Which of the crystals of space group I-4m2 that contain sulfur has the wanted density

This search goes through 14 crystals of space group I-4m2 that contain sulfur for a density of 4.9 g/cm³, within 0.2 g/cm³. PET-OMat-S calculations in UPET 0.3.1 treat one candidate at a time.

For every candidate the mean atomic mass is known in advance:

```
candidate   mean atomic mass (u)
KLiMnS2                    33.02
Al2CuAsS2                  42.76
Hg5TeSe2S2                135.26
MgCd4S5                    63.42
Zn3TeS2                    64.64
Zn5SeS4                    53.41
Ga2GeS4                    48.62
ZnCd2SeS2                  72.22
Zn5Se2S3                   58.10
InGeSbS4                   62.49
Hg3TeS2                   132.25
HfTiSi2S8                  44.92
ZrSnS4                     56.36
Zn4CdSe3S2                 67.50
```

Earlier results for crystals of space group I-4m2 that contain sulfur suggest that a higher mean atomic mass usually comes with a higher density. The search uses this.

1. Starting with KLiMnS2 gives 2.5 g/cm³.
2. Below the target. Zn4CdSe3S2 has a higher mean atomic mass, 67.50 u, and gives 4.8 g/cm³.

That matches 4.9 g/cm³ within the tolerance. The search stops after two runs.